The question is which of 13 crystals of space group P3m1 that contain nitrogen has a bulk modulus of 279.23 GPa, within 10.00 GPa. The bulk modulus is calculated with PBEsol in the unnamed plane-wave code, one candidate at a time. The formation energy of each candidate is known from earlier calculations. The values are listed below.

\begin{tabular}{lr}
\hline
candidate & formation energy (eV/atom) \\
\hline
ZrNb2CN2 & -1.19 \\
Ta3VN2 & -0.94 \\
ZrHfNbN3 & -1.67 \\
TiNbMo2N4 & -1.01 \\
ZrNb2VN4 & -1.37 \\
Al2GaB3N6 & -0.87 \\
MgGeSbN & -0.16 \\
TaSiN2 & -0.83 \\
AlInSbN & 0.01 \\
ZrNbCN & -1.16 \\
ZrMo2CN2 & -0.63 \\
Ga3AlN4 & -0.80 \\
AlMoN2 & -0.70 \\
\hline
\end{tabular}

Earlier results for crystals of space group P3m1 that contain nitrogen show a trend. Those with a higher formation energy mostly have a lower bulk modulus. This guides the choice of candidates.

ZrNb2CN2 is calculated first. It gives 301.12 GPa. The last result is too high. A crystal with a higher formation energy is next. This is TiNbMo2N4, with a formation energy of -1.01 eV/atom. It gives 340.00 GPa. With TiNbMo2N4, the value moved the wrong way. So the formation energy alone does not decide the outcome. Since the value is too high, AlMoN2 follows. Its formation energy of -0.70 eV/atom is higher. The calculation gives 225.92 GPa. Linear estimate: formation energy of about -0.84 eV/atom. Nearest remaining candidate: TaSiN2, at -0.83 eV/atom. Result: 258.35 GPa. The last two results define a straight line. It reaches the target near a formation energy of -0.91 eV/atom. Ta3VN2 is the nearest candidate left, at -0.94 eV/atom. It gives 275.69 GPa. This is the crystal looked for. The search concludes.